We determine the biaxial strain in the (0001) plane at which the volume per atom of NbS (NiAs type) reaches 16.023 Å³ within 0.030 Å³, using MS2 calculations in GPAW 26.7.0. The accessible settings are limited to 0, +1, +2 and +3 %.

A first calculation at 0 % returns 15.464 Å³. At this stage the result is too low. It is known that stretching a crystal usually gives it more volume. The search therefore moves to +1 %, which yields 15.649 Å³. The linear estimate from the last two runs is about +3.0 %. At +3 %, nearest to it, the result is 16.035 Å³. The result agrees with the target of 16.023 Å³ within the tolerance, and the search is complete.